This section determines, by PBEsol calculations in VASP 6.6.1, the strain along [001] under uniaxial stress that brings the transverse strain of BaMoP2O8 (C2/m) to 0.52 % with a tolerance of 0.05 %. Calculations can be run only at the following settings: -2, -1, +1 and +2 %.

Starting at -1 % yields 0.26 %.

The value so far is too low. Since a crystal that is stretched in one direction usually shrinks across it, the next setting lies on the side this indicates, and -2 % gives 0.53 %.

The search therefore stops at -2 %, where the value of 0.53 % meets the target of 0.52 %. In all, two runs were needed.